Calculations with PET-OMat-S in UPET 0.3.1 are used to find the biaxial strain in the (001) plane at which the volume per atom of Ba2TiSnO6 (Fm-3m) equals 13.891 Å³ within 0.040 Å³. The available settings are -2.4, -1.2, 0, +1.2 and +2.4 %. No other setting can be run.

The search begins at −2.4 %, with a result of 13.488 Å³. It is known that stretching a crystal usually gives it more volume. Because the current value is too low, the next run used −1.2 % and obtained 13.690 Å³. A linear estimate puts the target at roughly 0.0 %, so the next run is at 0 %, the closest setting. It gives 13.898 Å³. That result is within the tolerance, and the search stops after three runs.